This part looks for the pressure that gives Cs2Pb2I3Cl3 (P-4m2) a density of 4.366 g/cm³, within 0.050 g/cm³. All runs use PBE+D3(BJ) in CP2K. The workflow supports runs at 0, 1.5, 3 and 6 GPa and at no other settings.

At 1.5 GPa, the first run gives 4.682 g/cm³. So far the result is too high. We know that pressure raises the density, and that points the search toward 0 GPa. The run with 0 GPa gave 4.374 g/cm³. With that, the result is within the tolerance and the search is done.